Calculations with GLLB-SC in GPAW, one candidate at a time, are used to find which of 10 crystals that contain nitrogen has a band gap of 2.5 eV, allowing 0.1 eV. These calculations started from structures already relaxed with PBE. Each candidate comes with a known mean atomic mass, collected in the table below.

\begin{tabular}{lr}
\hline
candidate & mean atomic mass (u) \\
\hline
Ga3InN4 (Pc) & 47.50 \\
HfGe5N8 (F-43m) & 46.69 \\
ScAlGaN3 (P3m1) & 30.61 \\
Zr3N4 (Fd-3m) & 47.10 \\
Al2GaN3 (Cmc2\_1) & 27.62 \\
HfSiGe2N4O2 (P1) & 43.99 \\
Sc2AlIn3N6 (P1) & 45.45 \\
InAlN2 (I-42d) & 42.45 \\
Y2GaInN4 (P-42m) & 52.30 \\
GeSn2N4 (P2\_1/m) & 52.30 \\
\hline
\end{tabular}

The choice is guided by a trend seen in earlier results for crystals that contain nitrogen: those with a higher mean atomic mass mostly have a smaller band gap.

1. The first candidate is HfSiGe2N4O2, and its band gap comes out at 4.9 eV.
2. The value lies above the target. A higher mean atomic mass is needed, and Y2GaInN4, with 52.30 u, gives 1.6 eV.
3. Since the value is below the target, the search moves to a crystal with a lower mean atomic mass, namely HfGe5N8 (46.69 u), which gives 2.5 eV.

With that, the target of 2.5 eV is met within the tolerance, and the search has found its crystal after three runs.